## Pressure as a route to a target density in PbS (rock salt)

Calculations with r2SCAN in GPAW serve to find the pressure that brings the density of PbS (rock salt) to 7.66 g/cm³, to within 0.03 g/cm³. Calculations are available only at 0, 1.5, 3 and 6 GPa, so the answer must be chosen from these settings.

At 6 GPa, the starting point, the result is 8.15 g/cm³. Because pressure raises the density, a value that is too high calls for a move to 1.5 GPa. That setting gives 7.66 g/cm³. The result is within the tolerance, which ends the search after two runs.